This page records a search for the biaxial strain in the (001) plane that gives MgO (rock salt) a volume per atom of 9.501 Å³, within 0.020 Å³. All runs were made with PET-OMat-S in UPET. Only the settings -1.6, -0.8, 0, +0.8 and +1.6 % can be used for the runs.

A starting run at -1.6 % yields 9.442 Å³.

It is known that stretching a crystal usually gives it more volume. With the current value too low, the search was therefore moved to -0.8 %, which gave 9.541 Å³.

A setting that meets the tolerance was not found. The results at -1.6 % and -0.8 %, which are neighbours among the available settings, lie on either side of 9.501 Å³, and the one at -0.8 % is closest, with 9.541 Å³. By linear interpolation, 9.501 Å³ would be reached at about -1.12 %.